At which thickness of a film with (10-10) faces does the surface energy of VMoN2 (P6_3/mmc) come to 2.467 J/m², within 0.005 J/m²? I settle this with PBE calculations in the unnamed plane-wave code. The set of settings I can compute is fixed to 4.8, 7.3, 9.7 and 12.1 Å, and no other setting can be checked.

My first calculation is at 9.7 Å, with a result of 2.477 J/m².

With the value above the target and only one run done, I probe at 4.8 Å. The result is 2.317 J/m².

Between 4.8 Å and 9.7 Å the target is crossed, so I choose 7.3 Å next. The result is 2.465 J/m².

With this the target is met, and I close the search after three runs.